At which pressure does the band gap of Ba3Ti2SnO9 (P4/mmm) come to 1.86 eV, within 0.01 eV? We determine this with PBE in GPAW. Calculations are possible at 0, 4, 8 and 12 GPa and at no intermediate or further settings.

A first calculation at 0 GPa gives 1.78 eV.
A first result below the target at the outermost setting leaves only one direction open. The search therefore turns to 8 GPa and finds 1.88 eV.
The runs at 0 GPa and 8 GPa enclose the target. A run at 4 GPa, between them, yields 1.83 eV.
Since 4 GPa and 8 GPa are adjacent settings whose results lie on either side of 1.86 eV, and neither lies within the tolerance, the search stops here. It reports 8 GPa as the closest, with 1.88 eV, and estimates from a straight line that the target corresponds to about 6.4 GPa.